This memo describes a search for the biaxial strain in the (0001) plane at which SiSnC2 (P3m1) has a volume per atom of 13.751 Å³, within 0.040 Å³. Each run is a calculation with PBE in VASP. Only the settings -1.6, -0.8, 0, +0.8 and +1.6 % can be used for the calculations.

The search begins at 0 %. The result is 13.376 Å³. So far the result is too low. It is known that stretching a crystal usually gives it more volume, and this points to +0.8 % as the next setting. That run gives 13.561 Å³.

A linear estimate from the last two runs puts the target at about +1.62 %. We run the nearest available setting, +1.6 %, and get 13.747 Å³. This is within the tolerance, so the search ends here after three runs.

The following table gives each run in turn, in the same order as the calculations were done.

| strain (%) | volume per atom (Å³) |
|---|---|
| 0 | 13.376 |
| 0.8 | 13.561 |
| 1.6 | 13.747 |